I searched for the thickness of a film with (11-20) faces that gives ZnSnN2 (R3m) a mean nearest-neighbour distance of 1.978 Å, accepting a deviation of 0.002 Å. All runs used PBE with GPAW 26.7.0. Runs are possible at 5.1, 6.8, 8.5 and 10.2 Å and at no other settings.

At 10.2 Å, the calculation gives 2.016 Å.

Since the starting point was an extreme setting and the result was too high, the search can only move in one direction. The next candidate is 6.8 Å, and it yields 1.994 Å.

The last step went the right way but not far enough, so the next run was at 5.1 Å, further on. It gave 1.979 Å.

The search ends here, with 1.979 Å at 5.1 Å, after three runs.